We want to know at which strain along [001] under uniaxial stress the volume per atom of Y2SiGeO7 (Cm) reaches 14.059 Å³, within 0.010 Å³. We answer this with PBE calculations in GPAW. Runs are available at -1.5, 0, +1.5 and +3 % and at no other settings.

The search opens with a run at 0 %, which gives 13.921 Å³.

The value obtained so far is too low. Since stretching a crystal usually gives it more volume, the next run uses +1.5 %, which gives 13.989 Å³.

From the last two results, a linear estimate places the target at roughly +3.0 %. The run at +3 %, the nearest available setting, yields 14.057 Å³.

With 14.057 Å³ at +3 %, the target is met, and the search ends after three runs.